The aim is to find, among 11 crystals of space group Pmmm, a crystal whose transverse speed of sound comes to 3.507 km/s within 0.080 km/s. The transverse speed of sound of one candidate at a time is calculated with PET-OMat-S in UPET.

The following table lists the candidates together with their mean nearest-neighbour distance, which earlier calculations had already provided.

```
candidate,mean nearest-neighbour distance (Å)
NiPtW2,2.6263
FeCoPt2,2.6365
Ti3NbSi4,2.5991
Pb4TeSe2S,3.0748
Hf2GaRh,2.8574
ErScC4,1.8841
HfNbGa4,2.6473
CdSnS2,2.7891
Ti2ZnSn,2.8263
Ti4Al7Pt,2.7686
MnFeNiPd,2.6155
```

Since earlier results for crystals of space group Pmmm show that those with a larger mean nearest-neighbour distance mostly have a lower transverse speed of sound, the mean nearest-neighbour distance served as a guide in choosing the next candidate.

The search starts with Hf2GaRh, whose transverse speed of sound comes out at 1.520 km/s. Being below the target, this calls for a smaller mean nearest-neighbour distance. The next candidate is therefore ErScC4, whose mean nearest-neighbour distance of 1.8841 Å leads to 3.559 km/s. With this the search ended, since this crystal meets the target of 3.507 km/s, after two runs in total.